For In12CuAg2Au (Pmm2), the pressure is changed until the mean nearest-neighbour distance is 2.7579 Å, within 0.0020 Å. All runs are done with r2SCAN in VASP. Only the values 0, 0.5, 1 and 2 GPa can be sampled in the calculations.

We start at 0 GPa. The result is 2.7884 Å. The last value was too high. It is known that pressure usually brings the atoms closer together. This points to 0.5 GPa as the next setting. The run gave 2.7801 Å.

From a straight line through the last two points, the target lies at about 1.84 GPa. The run at 2 GPa gives 2.7578 Å. This is within the tolerance of the target. The search ends here.